Here the task is to find, among 12 films with (010) faces that contain tellurium, a crystal whose surface energy is 0.25 J/m², with a tolerance of 0.03 J/m². Each candidate is calculated separately with PBEsol, running VASP 6.6.1. From earlier calculations I already know the mean nearest-neighbour distance of each candidate:

```
candidate         crystal structure    film  mean nearest-neighbour distance (Å)
Cd4Te2SeS(010)                   Cm   6.6 Å                                 2.59
TeO2(010)                P2_12_12_1   7.4 Å                                 1.89
BiSbTe2S(010)                    Pm  14.7 Å                                 2.73
Bi3SbTe3S3(010)                  Cm   6.3 Å                                 2.65
MgCd2Te2Se(010)                  Cm   6.7 Å                                 2.64
Pt2TeS(010)                  P2_1/m   5.7 Å                                 2.37
Sb2Te3(010)                    Immm  12.5 Å                                 2.95
Bi2Sb2Te3S3(010)                 Cm   8.3 Å                                 2.62
Pt3TeSe4S(010)                   Cm   7.6 Å                                 2.42
Bi3SbTe4Se2(010)                 Cm   4.3 Å                                 2.73
Cd5HgTe3Se3(010)                 Cm  13.4 Å                                 2.65
ZnCd2Te3(010)                  Imm2   6.7 Å                                 2.68
```

For films with (010) faces that contain tellurium, I know from earlier results that the surface energy mostly falls as the mean nearest-neighbour distance rises. Where I need a lower surface energy, I pick a candidate whose mean nearest-neighbour distance is larger.

1. My first choice is Bi3SbTe3S3(010), with a result of 0.34 J/m².
2. That is too high, so I turn to a crystal with a larger mean nearest-neighbour distance: Bi3SbTe4Se2(010), at 2.73 Å. It gives 0.31 J/m².
3. A linear estimate from the last two runs gives a mean nearest-neighbour distance of about 2.89 Å. The closest candidate still available is Sb2Te3(010), at 2.95 Å, and it comes out at 0.23 J/m².

This is near enough to 0.25 J/m², and I take this crystal as the one sought.